Crystals that contain gallium selected by their band gap

The aim is to find, among 9 crystals that contain gallium, a crystal with a band gap of 0.9 eV, allowing 0.1 eV. Calculations with GLLB-SC in GPAW are done for one candidate after another. The crystal structures entering these calculations had been relaxed with r2SCAN in a prior step.

The table below lists the mean atomic mass of each candidate, which is already known.

```json
[
  {"candidate": "YGaN2", "structure": "P-4m2", "mean atomic mass (u)": 46.7},
  {"candidate": "GaIn3P4", "structure": "Amm2", "mean atomic mass (u)": 67.3},
  {"candidate": "Ga4P3F3", "structure": "Cm", "mean atomic mass (u)": 42.9},
  {"candidate": "Ga4GeO8", "structure": "C2/m", "mean atomic mass (u)": 36.9},
  {"candidate": "AlGa2N3", "structure": "P3m1", "mean atomic mass (u)": 34.7},
  {"candidate": "Ga3As2P", "structure": "Imm2", "mean atomic mass (u)": 65.0},
  {"candidate": "AlGa2InAs4", "structure": "Amm2", "mean atomic mass (u)": 72.6},
  {"candidate": "AlGa2In3P6", "structure": "Pm", "mean atomic mass (u)": 58.1},
  {"candidate": "Ga3As2P", "structure": "Cm", "mean atomic mass (u)": 65.0}
]
```

The choice of candidates is guided by earlier results for crystals that contain gallium, in which a higher mean atomic mass usually came with a smaller band gap. The first candidate is YGaN2, and its band gap comes out as 1.6 eV. Being above the target, this result leads us to AlGa2In3P6, which has a higher mean atomic mass of 58.1 u. The calculation returns 2.1 eV. Against the guiding tendency, AlGa2In3P6 ends up further from the target, a reminder that the mean atomic mass is not all that counts. We carry on. As the value is too high, the next candidate should have a higher mean atomic mass. For AlGa2InAs4, with 72.6 u, the calculation gives 0.9 eV. That crystal meets the target within the tolerance, so the search concludes here, having taken three runs.